Locating the share of Al replaced by In at which AlN (rock salt) reaches a target band gap

The aim is to find the share of Al replaced by In that brings the band gap of AlN (rock salt) to 4.59 eV, within 0.20 eV. We answer this with PBE in SIESTA 5.4.2. The geometries stem from an earlier relaxation at the PBEsol level. The available settings are limited to 0, 25, 50 and 75 %.

Our starting point is 75 %, with a result of 0.65 eV. The result at the extreme setting lies below the target, which leaves settings on a single side. Of these, 50 % is the next to run, and it returns 1.38 eV. Since the previous step falls short, we proceed in the same direction to 25 %, which yields 2.09 eV. The value moves toward the target but does not reach it. We go further, to 0 %, and obtain 4.61 eV. This value is within the tolerance, which ends the search.